For CaMoO4 (I4_1/a), we seek the biaxial strain in the (001) plane that yields a density of 4.43 g/cm³ to within 0.01 g/cm³, by means of PBEsol calculations in VASP 6.6.1. No settings other than -2, -1, 0, +1 and +2 % were included in the calculations.

Starting at 0 %, we obtain 4.33 g/cm³.

The present value is too low. Because stretching a crystal usually lowers its density, the appropriate next setting is -2 %, and this yields 4.43 g/cm³. As this matches 4.43 g/cm³ within the tolerance, the procedure is complete after two runs.